To find which of 11 crystals that contain antimony reaches a Debye temperature of 277.59 K within 3.00 K, the candidates are calculated in turn with PET-OMAD-S+D3(BJ) in UPET.

For each candidate, the mean nearest-neighbour distance is already known from previous calculations and is listed below.

| candidate | mean nearest-neighbour distance (Å) |
|---|---|
| Al3InSb2As2 (C2) | 2.5100 |
| AlSb (zinc blende) | 2.6359 |
| Al3GaIn2Sb2As4 (C2) | 2.5085 |
| In6SbAs4P (Pm) | 2.5937 |
| CsRbAgSbCl6 (F-43m) | 2.8116 |
| Al7Sb2As5 (R3m) | 2.4679 |
| AlIn2SbAs2 (Imm2) | 2.5690 |
| Al2InSb2As (I-4m2) | 2.5802 |
| In4SbAs2P (P-42m) | 2.5946 |
| Ga2In2SbAsP2 (Cm) | 2.4459 |
| In6Sb2As3P (P31m) | 2.6008 |

Previous results for crystals that contain antimony point to a common trend, in which candidates with a larger mean nearest-neighbour distance mostly have a lower Debye temperature. This trend is used to pick the next candidate. The first candidate is AlIn2SbAs2, with a calculated Debye temperature of 239.61 K. To bring the value up, the next candidate should have a smaller mean nearest-neighbour distance. The choice is Al7Sb2As5, at 2.4679 Å, which gives 326.15 K. By a straight line through the two latest results, the target lies near a mean nearest-neighbour distance of 2.5246 Å. So next is Al3InSb2As2, at 2.5100 Å: 277.68 K. This crystal is the one that was looked for, so the search ends here.